This section describes how I searched 13 crystals of space group C2/m for a volume per atom of 13.6 Å³ (within 0.3 Å³), computing the volume per atom for each candidate in turn with rigid-ion Morse in LAMMPS. Each candidate's mean atomic mass is known in advance, as shown in the table below.

<table>
<tr><th>candidate</th><th>mean atomic mass (u)</th></tr>
<tr><td>Ba4TiSnO8</td><td>60.3</td></tr>
<tr><td>LiAlCo2O4</td><td>27.0</td></tr>
<tr><td>Sr2ZrSnO6</td><td>48.1</td></tr>
<tr><td>Ti3GeO8</td><td>28.7</td></tr>
<tr><td>Ca2ZrTiO6</td><td>31.5</td></tr>
<tr><td>SiGeO4</td><td>27.5</td></tr>
<tr><td>ZnNi4O5</td><td>38.0</td></tr>
<tr><td>Gd2O3</td><td>72.5</td></tr>
<tr><td>CaMnO2</td><td>31.8</td></tr>
<tr><td>Mg6ZnO7</td><td>23.1</td></tr>
<tr><td>Sr3Ca2O5</td><td>42.3</td></tr>
<tr><td>ZrSi2GeO8</td><td>29.0</td></tr>
<tr><td>SrCa4O5</td><td>32.8</td></tr>
</table>

I picked the next candidate using a trend seen in earlier results for crystals of space group C2/m, where those with a higher mean atomic mass mostly also have a larger volume per atom. For the first candidate, SiGeO4, the calculation gives 8.9 Å³. To raise the result, I turned to Sr2ZrSnO6, which has a higher mean atomic mass of 48.1 u. Its result is 13.7 Å³. This crystal is therefore the one I was looking for.